Finding the strain along [1-100] under uniaxial stress at which Ni4Bi3Sb (P-6m2) reaches a wanted transverse strain

For Ni4Bi3Sb (P-6m2), we ask which strain along [1-100] under uniaxial stress gives a transverse strain of -0.463 %, with a tolerance of 0.100 %, and answer it with PBEsol runs in VASP. Runs can be performed at -3, -1.5, +1.5 and +3 %, but not at any intermediate setting.

Our first run is at -1.5 % and gives 0.535 %. So far the value is too high. We know that a crystal that is stretched in one direction usually shrinks across it, so the search continues with +3 % and obtains -1.000 %. Drawing a straight line through the latest two points puts the target near +1.4 %. At +1.5 %, the closest setting, the result is -0.514 %. That result meets the target of -0.463 % within the tolerance, and we stop after three runs.